**Finding the biaxial strain in the (001) plane at which WMo3Se4S4 (Pm) reaches a given density**

We want to find the biaxial strain in the (001) plane that brings the density of WMo3Se4S4 (Pm) to 7.362 g/cm³, with a tolerance of 0.020 g/cm³, using PET-OMAD-S+D3(BJ) calculations in UPET 0.3.1. Runs are available only at -3, -2, -1 and 0 %, and no intermediate settings may be used.

Our first run is made at 0 %, and it gives 7.200 g/cm³. So far the value is too low. Since stretching a crystal usually lowers its density, the next setting should lie on the side that corrects this, and we therefore try -2 %, which gives 7.416 g/cm³. The results at -2 % and 0 % bracket the target, so we choose -1 % between them. This gives 7.306 g/cm³. The target of 7.362 g/cm³ falls between the results for -2 % and -1 %, two neighbouring settings, and neither of these results lies within the tolerance. The nearer is -2 %, at 7.416 g/cm³. If the result changed linearly between the two settings, the target would be reached at about -1.5 %.

For reference, every run from this exercise is collected in the following table in the order it was carried out.

```
strain (%)  density (g/cm³)
0                     7.200
-2                    7.416
-1                    7.306
```